The aim here is to find the biaxial strain in the (001) plane at which the minimum direct gap of MgHgI4 (P-4m2) reaches 1.849 eV within 0.005 eV, using optB88-vdW calculations in SIESTA. Runs are available at -1.5, -0.75, 0, +0.75 and +1.5 % and at no other settings, which means the setting in question can only be one of these.

The search begins at −1.5 %, where the result is 1.865 eV. With the first run placed at an extreme setting and its result too high, the remaining choices all lay on one side of it. The search therefore continued with 0 %, and the result there was 1.827 eV.

A linear estimate from the last two results places the target near −0.87 %. The closest setting available is −0.75 %, where the value is 1.848 eV. The result is within the tolerance of the target, which concludes the search.